In this exercise, the biaxial strain in the (0001) plane is varied until the density of KNbO3 (R3m) equals 4.703 g/cm³ within 0.007 g/cm³. The values are calculated with PBEsol using VASP. The search is restricted to the settings at which runs can be performed, namely -2.25, -1.5, -0.75 and 0 %.

We begin at 0 %, which yields 4.659 g/cm³. As the value found so far is too low and stretching a crystal usually lowers its density, the search continues with −1.5 %. The result at this setting is 4.754 g/cm³. From a linear estimate based on the last two runs, the target should be reached at about −0.69 %. The run at −0.75 %, the nearest possible setting, gives 4.707 g/cm³. This value is close enough to 4.703 g/cm³, and the search is complete after three runs.